Calculations with PBEsol in VASP are used to find the share of S replaced by Se at which the mean nearest-neighbour distance of CaS (rock salt) equals 2.82 Å within 0.01 Å. Only the settings 0, 25, 50, 75 and 100 % are available for calculation, and no values in between can be run.

Starting at 75 %, the result is 2.91 Å.

That lies above the target. To find the direction, a second run is made at 100 %, and it gives 2.94 Å.

Since the last step went the wrong way, the next run is at 50 %, on the opposite side. It gives 2.88 Å.

That moved toward the target without reaching it, so the search goes on to 0 %, which gives 2.82 Å.

Since the result is within the tolerance, the search ends.

The table below lists every run described above, in the order in which they were made.

```
share replaced (%),mean nearest-neighbour distance (Å)
75,2.91
100,2.94
50,2.88
0,2.82
```